This report covers a search among 16 crystals that contain indium for a band gap of 1.10 eV within 0.06 eV. Each candidate is calculated separately with GLLB-SC in GPAW. Structures used here come from an earlier relaxation with r2SCAN+D3(BJ).

For guidance, the mean atomic mass of each candidate is known and tabulated here.

\begin{tabular}{lr}
\hline
candidate & mean atomic mass (u) \\
\hline
GaInSe2 (P3m1) & 85.62 \\
Ga3InSe4 (Cm) & 79.98 \\
GaInSe2 (R3m) & 85.62 \\
InTe (R3m) & 121.21 \\
InSe (P-6m2) & 96.90 \\
In2SeS (Cm) & 85.17 \\
InS (R3m) & 73.44 \\
InCuBr4 (C2/m) & 83.00 \\
InSbTe2Se (R3m) & 114.15 \\
Ga6In2Te3Se5 (P3m1) & 89.10 \\
InSe (R3m) & 96.90 \\
GaInSe2 (P-6m2) & 85.62 \\
In4SeS3 (P-3m1) & 79.30 \\
InPS4 (I222) & 45.67 \\
Ga4In2SeS5 (Cm) & 62.32 \\
Ga6In2Se5S3 (P3m1) & 71.19 \\
\hline
\end{tabular}

For crystals that contain indium, earlier results link a higher mean atomic mass to a mostly smaller band gap. The next candidate is chosen on that basis.

InTe is calculated first and gives 0.77 eV. Too low. Moving to a lower mean atomic mass, InSbTe2Se (114.15 u) is calculated and yields 0.47 eV. InSbTe2Se deviates from the expected trend: its value moved away from the target. Mean atomic mass alone does not determine the outcome. Continuing. Since the result is below target, InSe (P-6m2) is chosen for its lower mean atomic mass of 96.90 u. It gives 1.01 eV. The result is too low. GaInSe2 (P3m1), with a lower mean atomic mass (85.62 u), follows and gives 1.17 eV. A straight line through the two latest points meets the target near a mean atomic mass of 90.55 u, so Ga6In2Te3Se5 (89.10 u) is chosen. Result: 1.07 eV. The value agrees with 1.10 eV within tolerance, which identifies this crystal as the one being searched for.